# Biaxial strain in the (001) plane and the density of NbAl2Ni (I-4m2)

For NbAl2Ni (I-4m2), the question was at which biaxial strain in the (001) plane its density would equal 5.783 g/cm³, within 0.010 g/cm³. It was answered with PBEsol calculations run in the unnamed plane-wave code. The settings open to the runs were limited to -1.5, 0, +1.5 and +3 %.

The first calculation was done at -1.5 % and gave 5.998 g/cm³. At this point the result was too high. It is known that stretching a crystal usually lowers its density, so the search moved to 0 %. This gave 5.923 g/cm³. A straight line through the last two runs reached the target at about +2.8 %. The nearest available setting was +3 %, which gave 5.784 g/cm³. This met the target within the tolerance. In all, three runs were made.